Here I looked for the pressure that gives ScPb2PS6 (Fm-3m) a mean nearest-neighbour distance of 2.46 Å, allowing a deviation of 0.01 Å. All runs used MACE-MPA-0 in MACE 0.3.16. Keep in mind that we can only run the calculations at 0, 2, 4 and 8 GPa, so the answer has to be one of those settings.

I started at 0 GPa, which gives 2.50 Å. The current result is too high, and pressure usually brings the atoms closer together. Putting those two together, the next setting to try was 4 GPa. It gave 2.46 Å. That is close enough to 2.46 Å, so no further runs were needed.